Among 12 films that contain thorium, one is wanted with a surface energy of 3.63 J/m², give or take 0.05 J/m². The surface energy comes from r2SCAN calculations in the unnamed plane-wave code, run for one candidate at a time.

From earlier calculations, the candidates have the following values of mean nearest-neighbour distance.

| candidate | crystal structure | film | mean nearest-neighbour distance (Å) |
|---|---|---|---|
| ThOs2Si2(100) | I4/mmm | 4.2 Å | 2.480 |
| Th3Ge2(101) | P4/mbm | 3.6 Å | 2.914 |
| ThPb(11-20) | R-3m | 5.2 Å | 3.327 |
| ThS(110) | rock salt | 10.0 Å | 2.830 |
| ThPd2Si2(100) | I4/mmm | 4.2 Å | 2.540 |
| ThGa4Co(110) | Cmcm | 8.0 Å | 2.519 |
| ThAlRh(10-10) | P-62m | 12.3 Å | 2.729 |
| ThB12(001) | Fm-3m | 11.3 Å | 1.785 |
| ThWB4(010) | Cmmm | 14.4 Å | 2.049 |
| ThN(001) | rock salt | 12.8 Å | 2.506 |
| Th2Ag(101) | I4/mcm | 9.1 Å | 3.082 |
| Th2SiGe(010) | Pmc2_1 | 17.6 Å | 2.893 |

As a guide, earlier results show that films that contain thorium with a larger mean nearest-neighbour distance mostly have a lower surface energy.

1. A first calculation for ThOs2Si2(100) yields a surface energy of 2.42 J/m².
2. That is below the target. Next comes ThB12(001), with a smaller mean nearest-neighbour distance of 1.785 Å, and it gives 3.63 J/m².

This crystal is within the tolerance, and the search is complete.